Screening crystals that contain indium for band gap

Which of 15 crystals that contain indium has a band gap of 2.03 eV, to within 0.09 eV? The band gap is obtained candidate by candidate from r2SCAN calculations in the unnamed plane-wave code. Before these calculations, the structures had been relaxed using PBEsol.

The following table gives the known mean atomic mass of every candidate.

| candidate | structure | mean atomic mass (u) |
|---|---|---|
| Al5In3As8 | Cm | 67.4 |
| SrIn2Ag | P4/mmm | 106.3 |
| InFe3Co3Ir | Pmmm | 81.4 |
| Sc2InN3 | P-3m1 | 41.1 |
| In4B2AsP5 | Cm | 59.2 |
| Al2In4Sb3P3 | Cm | 81.0 |
| Ga2In2AsN3 | Pm | 60.8 |
| In8As4P3N | R3m | 82.8 |
| MnInO3 | Pnma | 43.6 |
| Al3Ga2InAs6 | Cm | 65.4 |
| VIn2CS | P-6m2 | 64.9 |
| YAl3In2N6 | Cm | 40.3 |
| Ga4InN5 | R-3m | 46.4 |
| Sc4AlGaIn4N10 | Pm | 43.8 |
| Sc5InO9 | Cm | 32.2 |

The choice of candidates rests on a trend seen in earlier results for crystals that contain indium, where a higher mean atomic mass mostly comes with a smaller band gap.

The initial calculation, for InFe3Co3Ir, yields 0.00 eV. As the result falls short of the target, the next candidate has a lower mean atomic mass. This is MnInO3, at 43.6 u, which gives 0.00 eV. This is too low, so a crystal with a lower mean atomic mass is taken next: Sc5InO9, whose mean atomic mass is 32.2 u. It gives 3.91 eV. Joining the two latest results by a straight line gives a mean atomic mass of roughly 37.7 u for the target. Among those left, YAl3In2N6 (40.3 u) is nearest, and its result is 1.98 eV. This crystal is therefore the one sought, and the search ends.